The question is which of 11 crystals with the rock-salt structure has a lattice parameter a of 3.9899 Å to within 0.0800 Å. The lattice parameter a is obtained candidate by candidate from r2SCAN+SOC calculations in VASP.

What we know beforehand is the mean atomic mass of every candidate, listed here:

```
candidate  mean atomic mass (u)
LiI                        66.9
GeS                        52.3
NaBr                       51.4
AlN                        20.5
GeSe                       75.8
PbS                       119.6
LiF                        13.0
GeTe                      100.1
YBi                       148.9
YSe                        83.9
LiCl                       21.2
```

Earlier results for crystals with the rock-salt structure show that those with a higher mean atomic mass mostly have a larger lattice parameter a, and we use this to guide the choice of the next candidate.

We start with GeTe and obtain a lattice parameter a of 5.9742 Å. The value is too high. A lower mean atomic mass should help, so we take LiF, whose mean atomic mass is 13.0 u, and obtain 3.9884 Å. This crystal satisfies the target of 3.9899 Å, which ends the search.